The aim was to find the share of Al replaced by Ga for which the band gap of AlAgTeSe (I2_12_12_1) equals 0.731 eV to within 0.040 eV. To this end, r2SCAN calculations were run with VASP 6.6.1. The geometries used were obtained from a preceding relaxation with PBEsol. No runs can be carried out except at 0, 25, 50, 75 and 100 %.

Initially, 50 % was used, and 1.135 eV was obtained. With the value above the target and only one run available, a second point was required. At 25 %, 1.262 eV was obtained. As the last step was in the wrong direction, 75 %, on the other side, was tried next. The result was 0.908 eV. A linear estimate from the two most recent runs gives about 100 %. Since 100 % is the nearest available setting, it was used. The result was 0.736 eV. The tolerance is met, and the search is concluded with four runs in total.